13 point defects in crystals that contain silicon are candidates. Goal: maximum gap near the Fermi level 3.58 eV within 0.10 eV. The maximum gap near the Fermi level of each is computed in turn with r2SCAN+rVV10 in the unnamed code.

Previously calculated distances to the site's neighbours of the candidates are as follows.

| candidate | crystal structure | defect | mean distance to neighbours (Å) |
|---|---|---|---|
| MgCu2SiS4 | Pmn2_1 | Ga-doped, cell of 32 atoms | 2.2638 |
| BaCuSi2P3 | P2_1/m | Pb-doped, cell of 28 atoms | 2.6253 |
| In2Si2O7 | C2/m | Hf-doped, cell of 33 atoms | 2.0878 |
| Cu2HgSiTe4 | I-42m | Au-doped, cell of 40 atoms | 2.7185 |
| Mg2Si | antifluorite | Al-doped, cell of 48 atoms | 2.6314 |
| HfSiO4 | I4_1/amd | Ru-doped, cell of 48 atoms | 2.2084 |
| Ag2HgSiSe2S2 | C2 | Cl-doped, cell of 32 atoms | 2.1163 |
| Si | diamond | Pb-doped, cell of 54 atoms | 2.5576 |
| SiGe | zinc blende | Cu-doped, cell of 54 atoms | 2.3509 |
| Mg2SiO4 | spinel | Sb-doped, cell of 56 atoms | 2.3028 |
| Si4GeSn | P3m1 | Al-doped, cell of 24 atoms | 2.4432 |
| SiSn6O8 | F-43m | Tl-doped, cell of 30 atoms | 2.3638 |
| ZrSiO4 | I4_1/amd | W-doped, cell of 48 atoms | 2.1748 |

Among point defects in crystals that contain silicon, a larger distance to the site's neighbours mostly goes with a smaller maximum gap near the Fermi level, according to earlier results. The search uses this. First candidate: Cu-doped SiGe. Its maximum gap near the Fermi level is 0.24 eV. Below target. Hf-doped In2Si2O7, whose distance to the site's neighbours is smaller at 2.0878 Å, gives 3.54 eV. This crystal matches the target of 3.58 eV. The search ends after two runs.